The question here is at which share of S replaced by Te the lattice parameter a of TaS2 (single layer) reaches 3.419 Å, within 0.020 Å, and we answer it with PET-OMat-S calculations in UPET. Now, runs can be done at 0, 25, 62.5, 75 and 100 %, but not at any other setting.

The first run is at 62.5 %, and it comes out at 3.565 Å. We're too high, and we need a second point to see the trend, so we run at 75 %. The result is 3.603 Å.

Drawing a straight line through the last two points puts the target near 14 %, so we go to 25 %, the closest available setting, and get 3.424 Å. That is within the tolerance of the target, so the search stops here.